For Nb2WMoSe8 (Pmm2), the strain along [001] under uniaxial stress is to be found at which the volume per atom equals 20.142 Å³ to within 0.020 Å³. The question is answered by calculations with PBE+D3(BJ), using VASP. No settings other than -2.25, -1.5, -0.75 and 0 % were considered in the calculations.

The search is started at 0 %, where 20.361 Å³ is obtained. The next run used −0.75 %, which gave 20.272 Å³. This setting was chosen on the side indicated by physics, since stretching a crystal usually gives it more volume and the preceding value was too high.

By a linear estimate from the last two runs, the target lies at about −1.85 %. The run is made at the nearest available setting, −1.5 %, and gives 20.182 Å³. The last step went the right way but not far enough, so −2.25 %, further on, is taken next. It gives 20.099 Å³. Although 20.142 Å³ is bracketed by the results for −2.25 % and −1.5 %, which are neighbouring settings, neither result is close enough to it. No finer setting is available. The best result is 20.182 Å³, for −1.5 %, and linear interpolation puts the target at about −1.86 %.